# Screening crystals that contain sulfur for a target elastic constant C12

The elastic constant C12 of 8 crystals that contain sulfur is to be calculated with vdW-DF-cx in SIESTA 5.4.2, one candidate at a time, until one meets 73.30 GPa within 2.00 GPa.

For each candidate, the formation energy has already been calculated, and these values are collected in the following table.

| candidate | structure | formation energy (eV/atom) |
|---|---|---|
| GaInS2 | R3m | -0.684 |
| GaInS2 | P-6m2 | -0.736 |
| Sn2PbSe2S | P3m1 | -0.622 |
| LiBiSO | P4/nmm | -1.259 |
| MgHgS2 | R3m | -0.959 |
| Sc2GaInS6 | R3 | -1.479 |
| CdSn2Se2S | P3m1 | -0.589 |
| CaAl2S4 | spinel | -1.557 |

The choice of candidates was guided by earlier results for crystals that contain sulfur, in which a higher formation energy mostly came with a lower elastic constant C12. The search starts with LiBiSO, for which the elastic constant C12 is 62.78 GPa. With the result too low, the search moves to Sc2GaInS6, whose formation energy of -1.479 eV/atom is lower, and obtains 72.87 GPa. The search thus ends with this crystal as the one that was sought.